In this protocol the biaxial strain in the (0001) plane is varied until the density of GeSn2Te2Se (P3m1), calculated with PBEsol in GPAW, matches 6.40 g/cm³ within 0.01 g/cm³. Within the present set of calculations, the setting can take only the values -0.5, 0, +0.5 and +1 %, and values in between are not accessible.

We begin at 0 %, where the calculation yields 6.43 g/cm³. As the current result is too high and stretching a crystal usually lowers its density, the search continues on the side this indicates, with +0.5 %. That run gives 6.40 g/cm³. This lies within the tolerance around the target of 6.40 g/cm³, so the search ends here after two runs.